Picking from crystals that contain tantalum by degree of spin polarisation near the Fermi level

The aim is a crystal with a degree of spin polarisation near the Fermi level of 16.87 %, within 2.00 %, chosen from 8 crystals that contain tantalum. Candidates are calculated one by one with r2SCAN in the unnamed plane-wave code. I should add that the structures themselves were relaxed earlier with PBEsol, not with the method used for these values. The table below lists the mean atomic mass of each candidate, which is already known.

| candidate | structure | mean atomic mass (u) |
|---|---|---|
| TaV2CrC4 | C2/m | 47.86 |
| TaFeGe | P-62m | 103.14 |
| Ta2CoRu | P4/mmm | 130.48 |
| TaVO4 | Cmmm | 49.31 |
| Ta2Cr3CN4 | Amm2 | 58.59 |
| TaRuO4 | Cmmm | 57.67 |
| TaCo2Cu | P3m1 | 90.59 |
| TaCrN2 | R-3m | 65.24 |

I rely on a pattern seen earlier for crystals that contain tantalum: those with a higher mean atomic mass mostly show a lower degree of spin polarisation near the Fermi level. To begin, I calculate Ta2Cr3CN4 and obtain a degree of spin polarisation near the Fermi level of 50.17 %. The result is too high. The next candidate should have a higher mean atomic mass, so I take TaCo2Cu, with 90.59 u, and obtain 36.42 %. Since the value lies above the target, I choose a crystal with a higher mean atomic mass. This is TaFeGe (103.14 u), which gives 17.64 %. This is close enough to the target of 16.87 %, so I stop here with this crystal after three runs.